Question: which of 13 crystals of space group P-3m1 that contain nitrogen has a minimum direct gap of 1.44 eV, within 0.06 eV? Method: PBE in FLEUR, one candidate per run. Structures were relaxed beforehand with PBEsol. The table below gives the known mean atomic mass of every candidate.

\begin{tabular}{lr}
\hline
candidate & mean atomic mass (u) \\
\hline
Sc2AlN3 & 26.49 \\
Sc2InN3 & 41.13 \\
YGa2N3 & 45.06 \\
Ca2NCl & 32.40 \\
LaIn2N3 & 68.43 \\
ScAl2N3 & 23.49 \\
Ca2NF & 28.29 \\
AlGa2N3 & 34.74 \\
YAl2N3 & 30.82 \\
YIn2N3 & 60.09 \\
Sc2GaN3 & 33.61 \\
Ca2HN & 23.79 \\
Al2BN3 & 17.80 \\
\hline
\end{tabular}

The choice is guided by earlier results for crystals of space group P-3m1 that contain nitrogen. In these, a higher mean atomic mass mostly comes with a smaller minimum direct gap.

Starting with LaIn2N3 gives 0.99 eV.

Below the target. The search turns to YIn2N3, whose mean atomic mass is 60.09 u, a lower value. Its result is 1.02 eV.

The result is below the target. The next candidate should have a lower mean atomic mass. YGa2N3, at 45.06 u, gives 1.43 eV.

This crystal is the match. The search took three runs.